## Dependence of the uniaxial stress of Ge3PbO8 (C2/m) on strain along [010] under uniaxial stress

At which strain along [010] under uniaxial stress does Ge3PbO8 (C2/m) reach a uniaxial stress of 2.54 GPa, within 0.50 GPa? This is determined by calculations with PET-OMat-S+D3(BJ) in UPET. Runs exist for -1.6, -0.8, +0.8 and +1.6 % only. Other settings are not covered.

A first calculation at −1.6 % gives −5.24 GPa. Value so far: too low. Physically, more stretching needs more tensile stress. The search therefore moves to −0.8 %, with the result −2.55 GPa.

From the last two points, a straight line predicts the target at about +0.71 %. Running at +0.8 %, the nearest available value, gives 2.28 GPa. The result matches 2.54 GPa within the tolerance. The search ends after three runs.